**Finding the biaxial strain in the (001) plane at which Zn5HgSe6 (Pm) reaches a target density**

We want a density of 5.933 g/cm³ for Zn5HgSe6 (Pm), within 0.010 g/cm³. The setting to change is the biaxial strain in the (001) plane. All runs are LDA calculations in CP2K. The available settings are -1, 0, +1 and +2 %. Runs at any other setting are not possible.

We start at 0 %. The result is 6.085 g/cm³. With the value too high, and knowing that stretching a crystal usually lowers its density, we choose +1 %. This run gives 6.008 g/cm³. A straight line through the last two runs reaches the target at about +2.0 %. The nearest available setting is +2 %. It gives 5.932 g/cm³. It is within the tolerance. So three runs were enough to reach the target.